At which share of As replaced by P does the estimated Vickers hardness of AlGa3In2As6 (C2) reach 5.49 GPa? A deviation of 0.04 GPa is allowed. The runs use PET-MAD-S 1.6+D3(BJ) in UPET 0.3.1. The settings at which a calculation may be performed are restricted to 16.7, 50, 83.3 and 100 %.

Start at 83.3 %. The result is 6.17 GPa.

The value is too high. With one run, the direction is open. A second run at 16.7 % yields 5.49 GPa. The target is 5.49 GPa, and this is within the tolerance. We stop here.